Screening crystals of space group Pm by effective electron mass

Which of 13 crystals of space group Pm has an effective electron mass of 1.36 mₑ, within 0.03 mₑ? The effective electron mass is calculated with GLLB-SC in GPAW for one candidate at a time. Structural relaxation preceded these calculations and was done with PBE.

The minimum direct gap of each candidate is known from earlier calculations and is listed below.

```
candidate  minimum direct gap (eV)
SiGePbN4                      1.45
Hf3Si3N8                      4.01
Zn4Te2SeS                     0.89
Ga8As3P5                      1.57
ScGa2BN4                      3.57
Al3InN4                       3.46
Al2GaInN4                     2.83
AlIn3N4                       1.03
Pb4TeSe2S                     2.04
Si3Ge3N8                      4.98
GeSn5N8                       1.19
ZrHfTi2O8                     6.00
HfSi5N8                       5.08
```

Earlier results for crystals of space group Pm show that those with a larger minimum direct gap mostly have a larger effective electron mass, which guides the choice among these candidates.

1. To begin with, ScGa2BN4 is calculated and yields 0.27 mₑ.
2. Next, because the value is too low, comes ZrHfTi2O8, whose minimum direct gap of 6.00 eV is larger. Its result is 1.36 mₑ.

Since this is within the tolerance of the target value, this crystal is the one that was looked for, found after two runs.